To find which of 8 films that contain oxygen reaches an ionisation energy of 4.1 eV (within 0.1 eV), I ran PBE in VASP 6.6.1 on one candidate after another.

For each candidate, the band gap is known from earlier calculations and is shown below.

```
candidate       crystal structure    film  band gap (eV)
HfSnO4(100)               P-42_1m   9.7 Å           2.36
ScInO3(11-20)                 R3c   8.2 Å           1.96
LiTaO3(0001)                  R-3  14.5 Å           4.42
LuTaO4(001)                  P2/c   7.9 Å           3.19
Ba2CaMoO6(110)              Fm-3m   9.0 Å           1.94
YCrO3(100)                   Pnma   8.4 Å           0.51
MnZnSO(11-20)                P3m1   5.5 Å           0.66
TaBiO4(110)              I4_1/amd  10.6 Å           3.03
```

Earlier results for films that contain oxygen suggest that the ionisation energy is mostly higher when the band gap is larger. That guided my choice.

1. The first run, on MnZnSO(11-20), gives 4.6 eV.
2. Since the value is too high, the next choice is YCrO3(100), whose band gap is smaller at 0.51 eV. The result is 4.1 eV.

This crystal is the one I was searching for.